The question addressed here is which of 11 films with (110) faces that contain arsenic has an ionisation energy of 5.073 eV, within 0.040 eV. The ionisation energy is calculated with PBE in GPAW for one candidate at a time. The band gap of each candidate, known from earlier calculations, is listed in the following table.

```
candidate           crystal structure                     film  band gap (eV)
CdGeAs2(110)                    I-42d                    6.4 Å           0.47
In2AsN(110)                         –    9 Å, N at the surface           0.18
MgSiAs2(110)                    I-42d                    6.3 Å           0.39
In2AsP(110)                     I-42d                   17.2 Å           0.58
In5Sb2As3(110)                      –  11 Å, Sb at the surface           0.35
Sr3Ca6BiAs2P3(110)                  –   9 Å, As at the surface           0.19
Mg2As2O7(110)                    C2/m                   10.3 Å           3.20
ZnGeAs2(110)                    I-42d                   10.2 Å           0.44
In2BiAs(110)                        –  10 Å, As at the surface           0.18
Li3As(110)                      Fm-3m                    6.5 Å           0.71
Ga2AsP(110)                         –    8 Å, P at the surface           1.08
```

Earlier results for films with (110) faces that contain arsenic show that those with a larger band gap mostly have a higher ionisation energy, and this trend guides the choice of candidates.

The search opens with In2AsN(110), for which the ionisation energy comes to 4.844 eV.

Since this is too low, a crystal with a larger band gap is taken next: MgSiAs2(110), with a band gap of 0.39 eV, which gives 5.050 eV.

This crystal thus meets the target of 5.073 eV, which concludes the search.